**The minimum direct gap of LiNbO3 (P2_1/c) and the strain along [010] under uniaxial stress needed to reach a given value**

Our aim is to find the strain along [010] under uniaxial stress at which LiNbO3 (P2_1/c) has a minimum direct gap of 3.40 eV, within 0.01 eV. To this end we carry out a series of PBEsol calculations in Quantum ESPRESSO. In answering this, we are restricted to the settings at which a run can be made, namely 0, +1, +2 and +3 %.

Starting at 0 %, we obtain 3.45 eV. A value that is too high at an end of the range tells us which way to go, since settings exist on one side only. The next step is +1 %, and this run gives 3.43 eV. Going on in the same direction, to +2 %, because the last step did not go far enough, we obtain 3.40 eV. At +2 % we have 3.40 eV, close enough to 3.40 eV, and the search is complete after three runs.

It is helpful to see the whole sequence at once, so the table below gives each run described above in the order in which it was carried out.

| strain (%) | minimum direct gap (eV) |
|---|---|
| 0 | 3.45 |
| 1 | 3.43 |
| 2 | 3.40 |